Selecting from crystals that contain zinc by effective hole mass

The effective hole mass is to be 0.15 mₑ, within 0.03 mₑ, for one of 15 crystals that contain zinc. Candidates are calculated singly with LDA, using VASP.

The candidates and their minimum direct gaps, as found in earlier calculations, are given in the table.

\begin{tabular}{lrr}
\hline
candidate & structure & minimum direct gap (eV) \\
\hline
Zn4SeS3 & P3m1 & 1.59 \\
Mg3ZnO4 & P3m1 & 2.18 \\
Mg3ZnSe4 & P3m1 & 1.87 \\
Mg3Zn5Te6Se2 & R3m & 0.76 \\
Zn3TeSeS & Imm2 & 1.07 \\
Mg4ZnCdO6 & P2/m & 2.76 \\
Zn7Te5SeS & Cm & 0.98 \\
ZnHgS2 & P3m1 & 0.36 \\
Mg3ZnS4 & P3m1 & 2.65 \\
HfZnCu2Se4 & I-4 & 1.35 \\
MgZnSe2 & P6\_3mc & 1.59 \\
Zn6Te4SeS & P3 & 0.74 \\
Zn4CdGeO6 & R3 & 2.03 \\
Zn4CdTe5 & I-4m2 & 1.08 \\
MgZn3Be2Se6 & P31m & 2.07 \\
\hline
\end{tabular}

We are guided by earlier results for crystals that contain zinc: where the minimum direct gap is larger, the effective hole mass is mostly larger as well.

1. Starting with MgZn3Be2Se6, the calculated effective hole mass is 0.36 mₑ.
2. The result is too high, so a crystal with a smaller minimum direct gap comes next: MgZnSe2, with a minimum direct gap of 1.59 eV. It gives 0.32 mₑ.
3. Too high, so Zn4CdTe5 is tried next, with its smaller minimum direct gap of 1.08 eV. Result: 0.17 mₑ.

That matches the target within the tolerance, and the search is complete after three runs.